The question for PtSnS4 (P-3m1) is at which biaxial strain in the (0001) plane its effective hole mass reaches 1.177 mₑ, within 0.020 mₑ. We answer it with PBE+D3(BJ) calculations in VASP. The calculations can be done at 0, +0.75, +1.5 and +2.25 % and at no other settings.

The first run, at 0 %, gives 1.395 mₑ. The first run already used the setting at the end of the range, and its value came out too high. Only settings on one side remain, so the next run used +1.5 %, which gave 1.075 mₑ. The last two runs define a straight line that crosses the target at about +1.02 %. At +0.75 %, the closest setting we can use, the result is 1.168 mₑ. This result is inside the tolerance, so the search is complete.